At which shear strain between [110] and [001] does In4SbAs3 (P-43m) reach a mean nearest-neighbour distance of 2.662 Å, within 0.001 Å? We answer that by running PBEsol calculations in VASP. The runs are limited to 0, +1.12, +2.25 and +3.38 %, with nothing in between.

We start at 0 % and get 2.672 Å. Here the first run already used the outermost setting and landed too high. With only one side left to try, we take +1.12 %, and the result is 2.670 Å. We're getting closer, but we need to go further. At +3.38 % we get 2.663 Å. This result meets the target within the tolerance, and with three runs made, we're finished.